### Target mean nearest-neighbour distance among crystals of space group P6_222

A mean nearest-neighbour distance of 2.54 Å, within 0.04 Å, is looked for among 16 crystals of space group P6_222. Candidates are calculated singly with PET-MAD-S 1.6 in UPET 0.3.1.

Known values of mean atomic mass for all candidates are given in the following table.

| candidate | mean atomic mass (u) |
|---|---|
| CdF2 | 50.14 |
| MoPb2 | 170.12 |
| NbSi2 | 49.69 |
| NbPb2 | 169.10 |
| NbGe2 | 79.39 |
| TiO2 | 26.62 |
| HfSn2 | 138.64 |
| NbGa2 | 77.45 |
| MoSn2 | 111.12 |
| TaSi2 | 79.04 |
| WC2 | 69.29 |
| TaGe2 | 108.74 |
| WPb2 | 199.41 |
| VSi2 | 35.70 |
| MoC2 | 39.99 |
| WSn2 | 140.42 |

The candidates were chosen with the help of a trend seen in earlier results for crystals of space group P6_222: where the mean atomic mass is higher, the mean nearest-neighbour distance is mostly larger as well.

1. The first candidate is WSn2, for which 2.89 Å is obtained.
2. Since the value is too high, a lower mean atomic mass is looked for. NbGe2 (79.39 u) is chosen and gives 2.67 Å.
3. Following a straight line through the last two results, a mean atomic mass of about 43.33 u should fit. MoC2, with 39.99 u, is the nearest remaining and gives 1.92 Å.
4. Fitting a straight line to the last two results gives a mean atomic mass of about 72.56 u. So WC2 is next, at 69.29 u. Its result is 2.15 Å.
5. With the result below the target, TaSi2 is calculated next, as its mean atomic mass of 79.04 u is higher. This yields 2.57 Å.

This crystal matches the target of 2.54 Å within the tolerance and is taken as the result of the search.